At which biaxial strain in the (010) plane does the mean nearest-neighbour distance of TiNiPt2Si4 (Pm) reach 2.431 Å, within 0.001 Å? PBE calculations in CP2K 2026.2 answer this. Calculations are available only at -2, -1, 0, +1 and +2 %.

At 0 %, the first run yields 2.419 Å. It is known that stretching a crystal usually moves its atoms apart. The value so far is too low, so the search continues with +1 %, which yields 2.424 Å. The linear estimate from the last two runs is about +2.4 %. The closest setting available is +2 %, which gives 2.431 Å. That result meets the target of 2.431 Å within the tolerance. The search stops after three runs.